Search over 10 crystals of two elements for a Debye temperature of 512.42 K, within 10.00 K. One PET-OMAD-S calculation per candidate, run in UPET. Each candidate's mean nearest-neighbour distance is already known from earlier calculations, as listed below.

| candidate | mean nearest-neighbour distance (Å) |
|---|---|
| CaCl2 (Pbcn) | 2.71 |
| SbSe3 (P4/mmm) | 2.77 |
| Ba3Sr (Fm-3m) | 4.18 |
| Si7Ge (P3m1) | 2.36 |
| AgW3 (P2/m) | 2.65 |
| Si7Ge (Pm) | 2.35 |
| GeTe (rock salt) | 2.95 |
| Sr2Ca (C2/c) | 4.02 |
| ZrS2 (Fd-3m) | 2.55 |
| InC (rock salt) | 2.39 |

Among crystals of two elements, a larger mean nearest-neighbour distance has mostly gone with a lower Debye temperature in earlier results. The search uses this to pick candidates.

AgW3 is calculated first and gives 283.06 K.

Below target. Next is Si7Ge (Pm), with a smaller mean nearest-neighbour distance of 2.35 Å: 506.69 K.

That is within the tolerance around the target of 512.42 K, so this crystal is the answer. The search took two runs.